### Locating a wanted maximum zone-centre phonon frequency without LO shift among crystals of three elements

The aim is to identify, among 11 crystals of three elements, one with a maximum zone-centre phonon frequency without LO shift of 497.4 cm⁻¹ within 20.0 cm⁻¹, and to this end the candidates are calculated one at a time with SevenNet-l3i5 in SevenNet.

The table below gives the mean nearest-neighbour distance of the candidates, taken from earlier calculations.

| candidate | mean nearest-neighbour distance (Å) |
|---|---|
| Al3Co2Ag2 (Cm) | 2.4627 |
| NbTeF2 (P4/mmm) | 2.2383 |
| HfTeO4 (Cmmm) | 2.1175 |
| InAgAu2 (P-6m2) | 2.8838 |
| Al5NiCu (Cm) | 2.5346 |
| TiNbGa2 (Pmmm) | 2.7582 |
| AlCuF4 (P-43m) | 1.7777 |
| KBiF6 (P4_2/mcm) | 2.1220 |
| LaAs3O9 (C222_1) | 1.7546 |
| VMnN2 (R-3m) | 2.0546 |
| TaVS5 (I4mm) | 2.2226 |

For crystals of three elements, earlier results indicate that a larger mean nearest-neighbour distance mostly comes with a lower maximum zone-centre phonon frequency without LO shift. This relation is used to direct the search.

1. The first candidate is Al5NiCu, and its maximum zone-centre phonon frequency without LO shift is calculated to be 369.8 cm⁻¹.
2. With the value too low, the next choice is NbTeF2, which has a smaller mean nearest-neighbour distance of 2.2383 Å and gives 459.6 cm⁻¹.
3. A straight line through the last two results puts the target at a mean nearest-neighbour distance of about 2.1136 Å. Among the remaining candidates, HfTeO4 comes nearest, with 2.1175 Å, and it gives 649.7 cm⁻¹.
4. Drawing a straight line through the two most recent results places the target near a mean nearest-neighbour distance of 2.2143 Å, so TaVS5, the closest of those left at 2.2226 Å, is calculated next and yields 486.0 cm⁻¹.

It follows that this is the crystal being looked for, found after four runs.